# Finding the right strain along [1-100] under uniaxial stress for a chosen density in NbIr6Mo (P-6m2)

At which strain along [1-100] under uniaxial stress does the density of NbIr6Mo (P-6m2) reach 18.815 g/cm³, within 0.010 g/cm³? Calculations with PET-MAD-S 1.6 in UPET can answer this. Runs were possible at a fixed set of settings only. These were 0, +0.8, +1.6 and +2.4 %.

The first run is at +0.8 %. It gives 18.906 g/cm³.

The current value is too high. Here the physics helps, since stretching a crystal usually lowers its density. The next setting is therefore +1.6 %. It gives 18.814 g/cm³.

That meets the target of 18.815 g/cm³, so the search is over.

To hit 18.815 g/cm³ exactly, the setting would be roughly +1.591 %, judging by interpolation between the runs.